The aim is to identify which of 11 crystals that contain zinc has an effective electron mass of 0.26 mₑ within 0.01 mₑ. Candidates are calculated one after another with PW91 in SIESTA. Values of minimum direct gap from earlier calculations are given for each candidate in the following table.

\begin{tabular}{lrr}
\hline
candidate & structure & minimum direct gap (eV) \\
\hline
Mg2Zn2CdO5 & R3m & 0.9 \\
MgZn2O3 & P6\_3mc & 1.5 \\
Zn4HgS5 & R3m & 0.9 \\
KNaZn2F6 & Fm-3m & 3.9 \\
MgZn4S5 & R3m & 2.3 \\
Zn3CdO4 & Cm & 0.4 \\
LiZnAlF6 & P312 & 6.0 \\
ZnAlTlO4 & R3m & 0.9 \\
Zn6SeS5 & P3m1 & 1.7 \\
MgZnO2 & P-4m2 & 2.0 \\
ScZnAlO4 & R3m & 3.3 \\
\hline
\end{tabular}

In earlier results for crystals that contain zinc, the effective electron mass is mostly larger when the minimum direct gap is larger. The selection of candidates is based on this.

1. A first calculation is made for MgZn2O3, yielding 0.22 mₑ.
2. A larger minimum direct gap is sought in the next candidate because the last result lies below the target. This leads to MgZnO2, with 2.0 eV, which gives 0.26 mₑ.

With this result inside the tolerance, the crystal is identified as the one sought, after two runs.